Which of 12 crystals of four elements has a maximum zone-centre phonon frequency without LO shift of 635.64 cm⁻¹, within 20.00 cm⁻¹? The maximum zone-centre phonon frequency without LO shift was calculated with SevenNet-0 in SevenNet, one candidate at a time.

The table lists the volume per atom of the candidates, as obtained in earlier calculations.

\begin{tabular}{lrr}
\hline
candidate & structure & volume per atom (Å³) \\
\hline
AlIn2As2P & I-4m2 & 26.257 \\
HfTi2Nb3N6 & C2/m & 10.738 \\
Li8TiGeO8 & Amm2 & 10.141 \\
ScGa2InO6 & P-3m1 & 11.663 \\
TaNbMoP3 & R3 & 15.532 \\
TiNbSi2Ge2 & C2 & 15.487 \\
LiZn5O3F5 & R3m & 11.970 \\
Zn2CdSnO4 & Pm & 14.342 \\
BaMnBiP & I4/mmm & 27.787 \\
CsNdTi2O6 & P4/mmm & 12.687 \\
TaNbV2O10 & Pm & 13.486 \\
Ni2Pt2SiGe3 & Pm & 14.903 \\
\hline
\end{tabular}

Among crystals of four elements, a larger volume per atom has mostly gone with a lower maximum zone-centre phonon frequency without LO shift in earlier results, and the search uses this. Starting with Ni2Pt2SiGe3, the calculated maximum zone-centre phonon frequency without LO shift is 358.86 cm⁻¹. That is too low, so a crystal with a smaller volume per atom comes next: Li8TiGeO8, with a volume per atom of 10.141 Å³. It gives 740.16 cm⁻¹. A linear estimate from the last two results points to a volume per atom near 11.446 Å³. The closest remaining candidate is ScGa2InO6, at 11.663 Å³, which yields 641.79 cm⁻¹. This crystal meets the target of 635.64 cm⁻¹ and is the one we wanted. The search took three runs.